### Tuning the mean nearest-neighbour distance of InAg3 (Cu3Au type) by share of Ag replaced by Cd

For InAg3 (Cu3Au type), the share of Ag replaced by Cd is sought at which the mean nearest-neighbour distance equals 3.1267 Å within a tolerance of 0.0060 Å. The mean nearest-neighbour distance is calculated with SevenNet-0 using SevenNet 0.13.0. Calculations are available only at 0, 16.7, 50 and 83.3 %.

The first run, at 0 %, gives 2.9968 Å. A value that is too low at the very edge of the range leaves only one direction open. Accordingly, 16.7 % is tried next, with a result of 3.0030 Å. The last step moved the value in the right direction but not far enough. The next run is at 50 %, further along, and gives 3.0452 Å. The target has not yet been reached, although the last step went the right way. The next calculation is carried out beyond the previous setting, at 83.3 %, giving 3.1226 Å. The result meets the target of 3.1267 Å within the tolerance, so the search stops after four runs.